Setting the biaxial strain in the (001) plane for a given density of In3SbAsP (Imm2)

It is to be determined at which biaxial strain in the (001) plane a density of 5.420 g/cm³ ± 0.005 g/cm³ is obtained for In3SbAsP (Imm2). PET-OMAD-S calculations are run in UPET for this. Runs may be carried out at -0.75, 0, +0.75 and +1.5 %, and at no other settings.

The search is started at +0.75 %, where 5.386 g/cm³ results. Because stretching a crystal usually lowers its density, a value that is too low indicates on which side the next setting should lie. The setting 0 % was taken and yielded 5.417 g/cm³. The target of 5.420 g/cm³ is reached within the tolerance. No further settings were tried.